Determination of the strain along [100] under uniaxial stress that sets the effective electron mass of Y3Al2GaIn2N8 (Cm)

Target: an effective electron mass of 0.50 mₑ for Y3Al2GaIn2N8 (Cm), within 0.01 mₑ. Variable: strain along [100] under uniaxial stress. Method: PBEsol in VASP. Runs are possible only at the following settings: -1.2, 0, +1.2 and +2.4 %.

Starting point: +2.4 %, with a result of 0.69 mₑ. The first run used the outermost setting and gave a value that is too high. Only settings on one side remain, so the next run uses +1.2 %. It gives 0.53 mₑ. Still short of the target, so the setting is pushed further to -1.2 %. Result: 0.47 mₑ. A straight line through the last two runs reaches the target at about 0.0 %. The nearest available setting is 0 %, which gives 0.50 mₑ. The result matches 0.50 mₑ within the tolerance. The search ends here.